Using the unnamed code at the PBE level, we search for the thickness of a film with (010) faces that brings the density of states near the Fermi level of WMo (Cmmm) to 0.658 states/eV per atom within 0.008 states/eV per atom. Runs are available at 4.5, 9, 13.5 and 18 Å and at no intermediate values.

A first calculation at 13.5 Å returns 0.682 states/eV per atom.

Above target after one run, the search continues at 18 Å, with a result of 0.661 states/eV per atom.

The result agrees with the target of 0.658 states/eV per atom within the tolerance, and the search is complete.